At which biaxial strain in the (001) plane does MgZnO2 (P4/mmm) have a volume per atom of 9.82 Å³, to within 0.02 Å³? We address this with MS2 calculations in VASP 6.6.1. Calculations could be carried out at -1.2, 0, +1.2 and +2.4 % and at no other settings.

The starting point is 0 %. It gives 9.53 Å³.

The value obtained so far is too low. Since stretching a crystal usually gives it more volume, the search moves to +2.4 %. This run gives 9.81 Å³. This value meets the target of 9.82 Å³ within the tolerance. The search is complete.